# A screen of crystals that contain antimony for a chosen Young's modulus

We sought, among 12 crystals that contain antimony, one with a Young's modulus of 55.5 GPa, within 2.0 GPa. The Young's modulus was calculated for one candidate at a time, using SevenNet-0 in SevenNet.

For each candidate, the table below lists the mean nearest-neighbour distance from earlier calculations.

| candidate | structure | mean nearest-neighbour distance (Å) |
|---|---|---|
| GaIn2Sb3 | Cc | 2.76 |
| CoSb3 | Im-3 | 2.54 |
| In6BiSbAs2P2 | C2 | 2.68 |
| Nb2MnCoSb2 | R3m | 2.57 |
| Al3BSb2As2 | Pmm2 | 2.40 |
| ScGeSbTe4 | Cmme | 2.96 |
| AlGa3InSb5 | Imm2 | 2.72 |
| Ti2CoRuSb2 | R3m | 2.59 |
| AlGaAuSb3 | Imm2 | 2.69 |
| Nb3SbO10 | Cm | 1.92 |
| AlGa2InSb4 | Pmm2 | 2.72 |
| Ni3Si5Sb | P3m1 | 2.34 |

The choice of the next candidate was based on earlier results for crystals that contain antimony, in which a larger mean nearest-neighbour distance mostly accompanies a lower Young's modulus.

The first candidate, In6BiSbAs2P2, gives a Young's modulus of 36.2 GPa.

With the value below the target, we turned to Al3BSb2As2, whose mean nearest-neighbour distance is smaller at 2.40 Å, giving 68.8 GPa.

Assuming a linear relation between the last two points, the target corresponds to a mean nearest-neighbour distance of roughly 2.51 Å. Among the candidates left, CoSb3 is closest at 2.54 Å, and it yields 54.5 GPa.

With this result within the tolerance, the crystal meets the target of 55.5 GPa, and no further candidates were examined.